Our goal: tune the share of O replaced by N until the lattice parameter a of SiO2 (rutile) comes to 4.2468 Å, to within 0.0009 Å. Each run is a PET-OMat-S calculation done in UPET. The settings we can run are 0, 6.25, 12.5 and 25 %, and those are the only ones available to us.

First we try 0 %. The result is 4.2375 Å. Since the first run sat at one end of the range and its value was already too low, there is only one direction left to go. So we move to 6.25 %, which gives 4.2448 Å.

That step went the right way but not far enough, so we go on to 25 %. It gives 4.2643 Å. We know the answer lies somewhere between 6.25 % and 25 %. So we pick 12.5 % in that range and get 4.2492 Å. So the search ends without a setting that works. The results for 6.25 % and 12.5 % sit on either side of 4.2468 Å, and each is outside the tolerance. Of the two, 6.25 % comes closest, with 4.2448 Å. Drawing a straight line between them, we would reach the target at roughly 9.1 %.